# The biaxial strain in the (0001) plane that gives Pb3SeS2 (P-3m1) a chosen in-plane stress

We seek the biaxial strain in the (0001) plane for which the in-plane stress of Pb3SeS2 (P-3m1) equals 0.77 GPa within 0.10 GPa. The calculations are done with LDA using CP2K. Runs were possible only at the settings -1.6, -0.8, +0.8 and +1.6 %.

A first calculation at -0.8 % returns -0.74 GPa.

The value obtained so far is too low. Since more stretching needs more tensile stress, the search moves to +1.6 %. This run gives 1.40 GPa.

A straight line through the last two runs reaches the target at about +0.89 %. The nearest available setting is +0.8 %. It gives 0.71 GPa.

The result falls within the tolerance. In total, the search took three runs.